Goal: a band gap of 2.86 eV for MgZn2CdS4 (P3m1), within 0.03 eV, by tuning the thickness of a film with (11-20) faces. Calculations: r2SCAN in the unnamed plane-wave code. I used structures relaxed beforehand with PBEsol. For this, I am restricted to runs at 3.9, 5.9, 7.8 and 9.8 Å.

At 5.9 Å the result is 3.04 eV.

Too high. With a single point I cannot tell the direction, so I tried 3.9 Å as well and got 3.37 eV.

The last step went the wrong way, so I went to 9.8 Å, on the other side. It gives 2.84 eV.

This one is within tolerance: 2.84 eV at 9.8 Å, after three runs.

For the record, these are all the runs in the order they were made.

<table>
<tr><th>thickness (Å)</th><th>band gap (eV)</th></tr>
<tr><td>5.9</td><td>3.04</td></tr>
<tr><td>3.9</td><td>3.37</td></tr>
<tr><td>9.8</td><td>2.84</td></tr>
</table>